At which biaxial strain in the (100) plane does the density of Sr2NbAlO6 (P4/mmm) come to 5.34 g/cm³, within 0.01 g/cm³? We find out with SevenNet-l3i5 in SevenNet. Only a fixed set of settings is available: -3, -2, -1 and 0 %.

The first run, at 0 %, gives 5.20 g/cm³. Our current result is too low. Because stretching a crystal usually lowers its density, we choose −1 % next. That run gives 5.27 g/cm³. The last two runs give a linear estimate of about −2.0 %. We choose −2 %, the closest setting, and find 5.34 g/cm³. The result is within the tolerance, so no further run is needed.

The table lists every run above in the order it was made.

```
strain (%)	density (g/cm³)
0	5.20
-1	5.27
-2	5.34
```